### Films that contain tantalum with a given density of states near the Fermi level

This entry searches 14 films that contain tantalum for a density of states near the Fermi level of 0.86 states/eV per atom within 0.02 states/eV per atom. Each candidate is calculated in turn with PBEsol in the unnamed plane-wave code. The table lists the mean nearest-neighbour distance of every candidate, taken from earlier calculations.

```
candidate          crystal structure                     film  mean nearest-neighbour distance (Å)
HfTa2Si3C6(11-20)                  –  10 Å, Hf at the surface                                1.917
Ta5As4(110)                     I4/m                   20.8 Å                                2.622
Ta2Nb3CN4(110)                I4/mmm                    8.8 Å                                2.146
Ta2NbN3(10-10)                 P-62c                   13.5 Å                                2.042
Ti2TaBi(110)                  P4/mmm                   12.3 Å                                2.776
HfTaC2(11-20)                   R-3m                    6.4 Å                                2.111
TaNb2Ru4W(010)                     –   12 Å, W at the surface                                2.591
TaNb2VRu4(010)                     –   12 Å, V at the surface                                2.556
TaWMoP3(010)                    Amm2                    4.9 Å                                2.442
TiTaWC3(11-20)                  P3m1                    9.2 Å                                2.094
TaTeS(001)                     I-4m2                   10.4 Å                                2.535
TaSiC2(11-20)                      –  10 Å, Ta at the surface                                1.905
TiTaAl4(010)                    Amm2                    3.9 Å                                2.729
Ta2N(10-10)                    P-31m                   13.7 Å                                2.106
```

Among films that contain tantalum, a larger mean nearest-neighbour distance has mostly gone with a higher density of states near the Fermi level in earlier results. The choice of the next candidate relies on this, within films that contain tantalum only.

The search begins with TaTeS(001), whose density of states near the Fermi level comes out at 0.33 states/eV per atom. The next candidate, Ti2TaBi(110), has a larger mean nearest-neighbour distance of 2.776 Å and gives 0.87 states/eV per atom. The value lies within the tolerance, so this crystal is the answer to the search.